# Tuning the volume per atom of HfTaC2 (R-3m) by strain along [1-100] under uniaxial stress

Calculations with PBE, run in VASP 6.6.1, were set up to find the strain along [1-100] under uniaxial stress at which the volume per atom of HfTaC2 (R-3m) reached 11.860 Å³, give or take 0.008 Å³. Only a fixed set of settings was available for the simulations: 0, +0.8, +1.6 and +2.4 %.

The first run, at 0 %, gave 11.812 Å³. With the current value too low, the search drew on a basic fact: stretching a crystal usually gives it more volume. Following it, the next run was made at +0.8 % and gave 11.866 Å³. The value was within the tolerance of the target, which ended the search after two runs.